# Finding the shear strain between [1-100] and [11-20] that gives Al5InN6 (P3m1) its wanted band gap

For Al5InN6 (P3m1), we search for the shear strain between [1-100] and [11-20] that yields a band gap of 1.32 eV within 0.01 eV, running PBEsol calculations in VASP. Runs are available at 0, +1.8, +3.6 and +5.4 % and at no other settings.

The search starts at 0 %, where the result is 1.43 eV. With the first run at the edge of the range and its value too high, every remaining candidate lies on one side. The search turns to +1.8 % and obtains 1.38 eV. From the last two runs, a linear estimate gives about +4.0 %. The nearest setting we can use is +3.6 %, which yields 1.32 eV. This meets the target of 1.32 eV within the tolerance, so no further runs are needed.

All of these runs appear in the following table, in the order in which they were carried out.

| strain (%) | band gap (eV) |
|---|---|
| 0 | 1.43 |
| 1.8 | 1.38 |
| 3.6 | 1.32 |